Which of 9 crystals that contain hydrogen has a band gap of 1.66 eV, within 0.20 eV? We calculated the band gap for one candidate at a time with PBEsol in VASP.

Earlier calculations give the formation energy of each candidate:

```
candidate,structure,formation energy (eV/atom)
Sr3Ga3SiGe2H3,R3,-0.51
Mg3SbH3,Pm-3m,0.23
LiSrH3,cubic perovskite,-0.57
LiH2BrO,Cmcm,-1.37
NaMgHI2,P2/m,-0.89
ScZn2Te3H,P-6m2,-0.47
NaHO,R3m,-1.33
Cs2H2SeSO8,Pc,-1.44
ZnSn2H6,I4/mmm,0.36
```

For crystals that contain hydrogen, earlier results show that a higher formation energy mostly goes with a smaller band gap. The choice of candidate follows this. Starting with NaMgHI2, we obtain 2.28 eV. The value is too high, so the next candidate, LiSrH3, has a higher formation energy (−0.57 eV/atom). It yields 1.59 eV. That identifies the crystal sought, and no further candidates are needed.